## Picking one of the crystals that contain tellurium by its volume per atom

The target was a volume per atom of 30.4 Å³, within 0.6 Å³, and the candidates were 11 crystals that contain tellurium. I calculated them one at a time with PBE in VASP. Each candidate's mean atomic mass was known in advance and is given here.

| candidate | mean atomic mass (u) |
|---|---|
| In2Te2S (P4/mmm) | 103.38 |
| Sn3TeS2 (Cmmm) | 91.31 |
| Be4Cd4Te5O3 (P1) | 73.23 |
| CdTe (P4/mmm) | 120.00 |
| In2SnTe2 (P6mm) | 120.71 |
| Be3Te (P6/mmm) | 38.66 |
| TiTe2 (rutile) | 101.02 |
| MgTe2 (P4/mmm) | 93.17 |
| Sn2TeO3 (P4mm) | 68.84 |
| ScInTeSe (Immm) | 91.59 |
| ScBiTe3 (P4mm) | 127.35 |

I relied on a trend seen in earlier results for crystals that contain tellurium: a higher mean atomic mass mostly came with a larger volume per atom. I started with ScInTeSe, which gave 28.1 Å³. Since the value was too low, I went for In2Te2S, with a higher mean atomic mass of 103.38 u. It came out at 34.6 Å³. Joining the last two results with a straight line gave about 95.76 u for the mean atomic mass needed. I picked MgTe2 (93.17 u), the nearest one left, and got 30.7 Å³. Since that was close enough to 30.4 Å³, this crystal was the one sought.